# The mean nearest-neighbour distance of ZrO2 (P4_2/nmc) as a function of strain along [110] under uniaxial stress: work so far

We want to find the strain along [110] under uniaxial stress at which the mean nearest-neighbour distance of ZrO2 (P4_2/nmc) comes to 2.0798 Å, to within 0.0004 Å, using PBE calculations in SIESTA. We can run the calculation at -2.25, -1.5, -0.75 and 0 %, but not at settings between these values.

The first run, at 0 %, gives 2.0857 Å. Our current value was too high. Physics helps here: stretching a crystal usually moves its atoms apart. That fixes the side of the next setting, −1.5 %, and the run there gave 2.0799 Å. This lies close enough to the target value of 2.0798 Å, so no further runs are needed.